# Selecting from films that contain gallium by band gap

We seek a crystal among 11 films that contain gallium with a band gap of 0.88 eV, within 0.06 eV. The band gap is computed for one candidate at a time. The calculations use PBEsol in VASP 6.6.1. The mean nearest-neighbour distances below are taken from earlier calculations, one per candidate.

| candidate | crystal structure | film | mean nearest-neighbour distance (Å) |
|---|---|---|---|
| Al3GaS6(010) | Cm | 7.2 Å | 2.2329 |
| AlGaIn2O6(11-20) | R-3 | 7.9 Å | 1.9267 |
| Sr5Al3Ga5In2(11-20) | – | 11 Å, In at the surface | 2.8224 |
| Al2Ga4Sb3As3(010) | Cm | 6.3 Å | 2.5078 |
| Ga4Sb3As(010) | Cm | 6.4 Å | 2.5496 |
| AlGa2P3(100) | Imm2 | 7.7 Å | 2.3316 |
| ScNbGa2Sb2(010) | Amm2 | 3.9 Å | 2.7221 |
| Ga3Sb2P(10-10) | – | 11 Å, P at the surface | 2.4893 |
| Ga3Bi2Sb(110) | – | 13 Å, Sb at the surface | 2.6995 |
| AlGaCu2O4(11-20) | P-3m1 | 5.8 Å | 1.8291 |
| Al2GaN3(100) | Cmc2_1 | 4.7 Å | 1.8330 |

We limit the rule to films that contain gallium. For these, earlier results show that a larger mean nearest-neighbour distance mostly means a smaller band gap. The next candidate is chosen accordingly.

The search begins with Ga3Sb2P(10-10). It gives 0.36 eV. The result lies below the target. So we move to a smaller mean nearest-neighbour distance. Al3GaS6(010), with 2.2329 Å, gives 1.50 eV. The last two results define a straight line. It reaches the target at a mean nearest-neighbour distance of roughly 2.3723 Å. The nearest candidate left is AlGa2P3(100), at 2.3316 Å, which gives 1.18 eV. The search is complete, with no crystal found. The bounds on the mean nearest-neighbour distance are 2.3316 Å and 2.4893 Å. They come from the results so far together with the guiding rule. Every untried candidate lies outside them. The closest result belongs to AlGa2P3(100), at 1.18 eV.